Which biaxial strain in the (10-10) plane brings the minimum direct gap of InAs (wurtzite) to 0.36 eV, give or take 0.01 eV? The calculations below, done with HSE06 in VASP, settle it. The available runs are at -0.8, 0, +0.8 and +1.6 %, and computing at any other setting was not possible.

A first run at 0 % yields 0.47 eV. To see which way to go from a value that is too high, a second run at +1.6 % is needed. It gives 0.26 eV.

A straight line through the last two runs reaches the target at about +0.84 %. The nearest available setting is +0.8 %, which gives 0.36 eV. Close enough: the result is within tolerance, and three runs were needed in total.

For reference, this table lists every run from the steps above, in order.

```
strain (%)	minimum direct gap (eV)
0	0.47
1.6	0.26
0.8	0.36
```